The question is at which pressure the volume per atom of InCu2Ag (F-43m) reaches 15.249 Å³, within 0.050 Å³. I answered it with PBE calculations in VASP. Keep in mind that I can only compute at 0, 2, 4, 6 and 8 GPa.

My first run was at 0 GPa, which gives 16.073 Å³. So far the value is too high. We know that pressure lowers the volume per atom, so the next setting I tried was 4 GPa. It gave 15.497 Å³. From a linear estimate on the last two runs, the target should be at about 5.7 GPa. I went with 6 GPa, the nearest option, and it gives 15.251 Å³. This is close enough to 15.249 Å³, so no further runs were needed.